# Selecting among crystals of space group Pm a crystal with a prescribed effective electron mass

Among 12 crystals of space group Pm, one is sought whose effective electron mass equals 0.147 mₑ within 0.030 mₑ. The candidates are calculated one after the other with PBE in SIESTA 5.4.2. Prior to the calculations, each crystal structure had been relaxed with PBEsol.

Earlier calculations provide the band gap for every candidate, as shown below.

| candidate | band gap (eV) |
|---|---|
| K2TaNbO6 | 1.851 |
| Al5GaSb3As3 | 0.671 |
| HfSi2GeO8 | 1.839 |
| Hf2SiGeO8 | 2.484 |
| HfSiGeN4 | 2.208 |
| BaHf2PbO6 | 3.726 |
| BaTi2PbO6 | 1.926 |
| BaZr2PbO6 | 3.344 |
| Si2GeN4 | 3.766 |
| BaSn2PbO6 | 0.806 |
| YAlGa2N4 | 1.765 |
| HfGe2N4 | 1.565 |

Earlier results for crystals of space group Pm show that those with a larger band gap mostly have a larger effective electron mass. This guides the choice of candidates.

The first candidate is BaTi2PbO6, whose effective electron mass comes out as 0.819 mₑ. The value is too high. Taking Al5GaSb3As3 next, whose band gap is 0.671 eV and thus smaller, gives 0.106 mₑ. The last two results, joined by a straight line, point to a band gap of about 0.743 eV. The nearest candidate left is BaSn2PbO6 (0.806 eV), which gives 0.211 mₑ. Since the required band gap should lie between 0.671 eV and 0.806 eV, as the results and the guiding rule indicate, and since no untried candidate has a band gap in that interval, the search closes without a result. The closest value found was Al5GaSb3As3's, 0.106 mₑ.